### Finding a target mean nearest-neighbour distance among crystals that contain phosphorus

Here is how I searched the 8 crystals that contain phosphorus for one with a mean nearest-neighbour distance of 1.822 Å, to within 0.020 Å. Each mean nearest-neighbour distance was calculated separately with PET-OMAD-S in UPET 0.3.1. Below is a table of the candidates with their mean atomic mass, known in advance.

| candidate | structure | mean atomic mass (u) |
|---|---|---|
| GePbP2 | I-42d | 85.44 |
| AlGa3SbAsP2 | R3m | 61.85 |
| Nb2PC | P6_3/mmc | 57.20 |
| Al8As5P3 | R3m | 42.71 |
| Mg2VGaP4 | I-4 | 36.65 |
| BPO4 | P3_121 | 17.63 |
| SiP2 | Pa-3 | 30.01 |
| Ga2InAs2P | P3m1 | 72.51 |

For crystals that contain phosphorus, earlier results show the mean atomic mass and mean nearest-neighbour distance mostly rise together: where the mean atomic mass is higher, the mean nearest-neighbour distance is mostly larger as well. That guided the choice.

For Mg2VGaP4, the first one I calculated, the result was 2.340 Å.

Since the result was above the target, I moved to BPO4, with a lower mean atomic mass of 17.63 u, and got 1.476 Å.

A linear estimate from the last two results gives a mean atomic mass of roughly 25.25 u, so I took SiP2, the nearest of those left at 30.01 u, and got 2.232 Å.

We have now finished three runs without finding a suitable crystal. Taken together, the search rule and the results suggest a mean atomic mass somewhere between 17.63 u and 30.01 u, with 1.822 Å as the value we were after, but there is no candidate left to try in that range. For reference, the closest value came from BPO4, which gave 1.476 Å.